## Finding the biaxial strain in the (001) plane that gives MnFeCoNi5 (Pmm2) the wanted mean nearest-neighbour distance

We're searching for the biaxial strain in the (001) plane that gives MnFeCoNi5 (Pmm2) a mean nearest-neighbour distance of 2.4453 Å, plus or minus 0.0004 Å, by running PBEsol in VASP at several settings. We can only run the calculation at a fixed set of settings, namely 0, +1.2, +2.4 and +3.6 %.

Our first setting is +2.4 %, and it gives 2.4428 Å. That's under the target, and a single run doesn't show the direction. So we try +1.2 %, and that gives 2.4456 Å. Since this is within the tolerance of the target value, there is no need for another run. Interpolating between the runs, we'd hit exactly 2.4453 Å at about +1.33 %.